We seek the share of Pt replaced by Cu at which Cd2Pt (antifluorite) attains a mean nearest-neighbour distance of 2.735 Å, within 0.002 Å, using HSE06 calculations in the unnamed code. Calculations are, however, available only at 0, 25, 50, 75 and 100 %, so the answer must be drawn from these settings alone.

At 0 %, the calculation yields 2.775 Å.

50 % is taken next, because the first run, made at the outermost setting, returned a value that was too high and so left only one direction open. The value at 50 % is 2.748 Å.

Taking the last two results to lie on a straight line gives an estimate of about 74 %, and the run is made at the nearest available setting, 75 %. It gives 2.735 Å.

This agrees with the target of 2.735 Å to within the tolerance, and the search ends after three runs.